We ask at which biaxial strain in the (001) plane the density of SmAsSe (P4/nmm) reaches 7.515 g/cm³, within 0.010 g/cm³. We answer this with PBEsol calculations in VASP. Calculations are available only at -3.6, -2.4, -1.2 and 0 %.

We begin with -2.4 %, which gives 7.711 g/cm³. The current result is too high. It is known that stretching a crystal usually lowers its density. This points to -1.2 %, which yields 7.610 g/cm³. We draw a straight line through the last two results. It reaches the target at about -0.1 %. At 0 %, the nearest option, we obtain 7.512 g/cm³. This is within the tolerance, so no further run is needed.